# The thickness of a film with (100) faces at which Al2O3 (C2/m) reaches a chosen ionisation energy

Using LDA in CP2K, we calculate the ionisation energy of Al2O3 (C2/m) at several values of the thickness of a film with (100) faces until it reaches 7.069 eV, within 0.010 eV. The crystal structures had been relaxed beforehand with a different method, r2SCAN. Here the available settings are 5.7, 11.5, 17.2 and 22.9 Å, and results exist for no others.

A first calculation at 11.5 Å yields 7.187 eV.

Since the result is too high and a single point gives no direction, a second run at 17.2 Å is needed. It yields 7.073 eV.

That is close enough to the target, and the search is complete after two runs.